# The volume per atom of Hf3SnO8 (P3m1) and the biaxial strain in the (0001) plane needed to reach a given value

Our aim is to find the biaxial strain in the (0001) plane at which Hf3SnO8 (P3m1) has a volume per atom of 29.21 Å³, within 0.01 Å³. To this end we carry out a series of LDA calculations in SIESTA. Here the choice is limited: a run can be performed at 0, +0.5, +1 and +1.5 %, and at no other setting.

The first run, at +1.5 %, gives 29.37 Å³.

We know that stretching a crystal usually gives it more volume. With the current value too high, this points us toward +0.5 %, and the run there gives 29.21 Å³. That falls within the tolerance, so no further runs are needed, and the search is complete after two runs.